**Which biaxial strain in the (10-10) plane gives Ni4CuAgSn2 (R-3m) the wanted volume per atom**

Finding the biaxial strain in the (10-10) plane at which the volume per atom of Ni4CuAgSn2 (R-3m) is 14.31 Å³, within 0.01 Å³, took several PBE calculations in VASP, which I describe below. I should add that I can only run the calculations at -1.5, -0.75, 0, +0.75 and +1.5 % and at nothing in between.

I started at 0 % and got 14.16 Å³.

The value so far was too low, and since stretching a crystal usually gives it more volume, the next setting had to lie on the side that corrects this. I chose +0.75 %, which gave 14.24 Å³.

A linear estimate from the last two runs gives roughly +1.41 %, and since +1.5 % is the nearest available setting, I ran that and obtained 14.31 Å³.

Since this lies within the tolerance, the search was complete after three runs.